For Cu3Au (Cu3Au type), the biaxial strain in the (001) plane is sought at which the in-plane stress equals -2.9 GPa to within 0.2 GPa. The calculations use PBEsol in GPAW 26.7.0. Only the settings -1.6, -0.8, +0.8 and +1.6 % are available for runs.

A first run is made at +0.8 %. It gives 1.0 GPa.
The value obtained is too high. Physically, more stretching needs more tensile stress. The search accordingly proceeds to -1.6 %, with a result of -2.9 GPa.
This is within the tolerance, and the search ends here.